Calculations with PBE in GPAW 26.7.0 are used to find out which strain along [001] under uniaxial stress brings the mean nearest-neighbour distance of Ga3SbAs2 (Cm) to 2.533 Å, to within 0.001 Å. Only a fixed set of settings is available for the runs, namely -1.6, -0.8, 0, +0.8 and +1.6 %.

A first run is made at -0.8 %, and it gives 2.523 Å. Because stretching a crystal usually moves its atoms apart, and the value at this point is too low, it makes sense to move to +0.8 %. This run gave 2.530 Å. A straight line through the last two runs reaches the target at about +1.49 %. The nearest setting available is +1.6 %, which gives 2.533 Å. This meets the target of 2.533 Å within the tolerance, and the search ends.